At which biaxial strain in the (0001) plane does the volume per atom of ZnSiN2 (R-3m) come to 8.498 Å³, within 0.020 Å³? To answer this, PBE calculations are run in ABINIT at several settings. Runs are available only at the following settings: -3, -2, -1 and 0 %.

At 0 %, the first calculation gives 8.777 Å³. Because stretching a crystal usually gives it more volume, and the value so far is too high, the workflow moves to −1 %. This run gives 8.634 Å³. A straight line through the last two runs reaches the target at about −2.0 %. The nearest available setting is −2 %, which gives 8.491 Å³. This value matches 8.498 Å³ within the tolerance, which ends the search.